We sought the share of Si replaced by Cu at which the volume per atom of CoSi2 (fluorite) reached 13.943 Å³ to within 0.060 Å³, using PBE calculations in VASP 6.6.1. Runs were possible only at 0, 12.5, 62.5, 87.5 and 100 %.

The search began at 100 %, with a result of 14.117 Å³. With the first run at one end of the range and its value too high, the remaining settings all lay on one side. We ran 87.5 % next and obtained 13.794 Å³. The target of 13.943 Å³ fell between the results of two adjacent settings, 87.5 % and 100 %. Neither was within the tolerance, so the search found no setting. The closest result, 13.794 Å³, came from 87.5 %. A linear estimate placed the target near 93 %.